At which pressure does NbW2Mo (Pm) attain a lattice parameter a of 2.770 Å (tolerance 0.001 Å)? This is addressed with MACE-MPA-0 calculations performed in MACE 0.3.16. Calculations are available only at the following settings: 0, 2, 4 and 6 GPa.

The first run, at 0 GPa, gives 2.780 Å.

The result so far is too high. Given that pressure usually shortens the lattice parameters, 4 GPa is chosen next and yields 2.770 Å. As this is within tolerance of the target value, no further runs are needed.